The goal is to find, among 9 crystals of space group P-6m2, one with a density of 2.3 g/cm³ to within 0.2 g/cm³. We compute the density candidate by candidate, using r2SCAN in VASP 6.6.1. What we have to start with is the mean atomic mass of each one:

| candidate | mean atomic mass (u) |
|---|---|
| BAs | 42.87 |
| Y2Ge3 | 79.14 |
| Ti3Al | 42.65 |
| NaInTe | 88.47 |
| SrMg3 | 40.13 |
| LiOsF | 72.06 |
| InSe | 96.90 |
| Mg15Sn | 30.21 |
| MoSb2 | 113.16 |

Here is what guides the choice: among crystals of space group P-6m2, a higher mean atomic mass mostly goes with a higher density, going by earlier results. We start with Ti3Al, whose density comes out as 4.2 g/cm³. The result exceeds the target, and the search turns to a lower mean atomic mass. The choice is Mg15Sn, at 30.21 u, which yields 2.2 g/cm³. Finally, Mg15Sn comes out at 2.2 g/cm³, close enough to 2.3 g/cm³, and we stop after two runs.